## Finding the pressure at which ZrHfO4 (P4/mmm) reaches a target mean nearest-neighbour distance

Which pressure gives ZrHfO4 (P4/mmm) a mean nearest-neighbour distance of 2.1563 Å, to within 0.0020 Å? This is determined by calculations with PBE in CP2K. Only the settings 0, 5, 10 and 15 GPa are available for runs.

Run 1, at 0 GPa: 2.1950 Å. The current value is too high. Since pressure usually brings the atoms closer together, the next run uses 10 GPa, which gives 2.1677 Å. From the last two runs, a linear estimate gives roughly 14.2 GPa. The closest setting that can be used is 15 GPa. It yields 2.1557 Å. That meets the target of 2.1563 Å. Search complete.